Calculations with r2SCAN in the unnamed plane-wave code are used to find which of 14 crystals of space group R3 that contain oxygen has a longitudinal speed of sound of 6.83 km/s to within 0.10 km/s, treating one candidate at a time.

For all candidates, the mean atomic mass is available beforehand, as listed below.

| candidate | mean atomic mass (u) |
|---|---|
| MgZnSi2O6 | 24 |
| Sc2AlGaO6 | 28 |
| YSc2InO6 | 39 |
| MgZnSn2O6 | 42 |
| ScGa3O6 | 35 |
| GaIn2BiO6 | 60 |
| MgZnGe2O6 | 33 |
| LiTaNbAgO6 | 48 |
| ScFeBi2O6 | 61 |
| ScAl2InO6 | 31 |
| Al3BiO6 | 39 |
| Y2AlGaO6 | 37 |
| LuScAlBiO6 | 55 |
| MgSc2HfO6 | 39 |

Earlier results for crystals of space group R3 that contain oxygen show that those with a higher mean atomic mass mostly have a lower longitudinal speed of sound. This guides the choice of candidates.

The first candidate is LiTaNbAgO6, with a calculated longitudinal speed of sound of 5.20 km/s.

This is below the target, so a crystal with a lower mean atomic mass is taken next. The choice is MgZnGe2O6, whose mean atomic mass is 33 u, and it gives 7.40 km/s.

A straight line through the last two results puts the target at a mean atomic mass of about 37 u. Of the remaining candidates, Y2AlGaO6 comes closest (37 u), and it gives 6.80 km/s.

The crystal thus meets the target of 6.83 km/s, and the search concludes.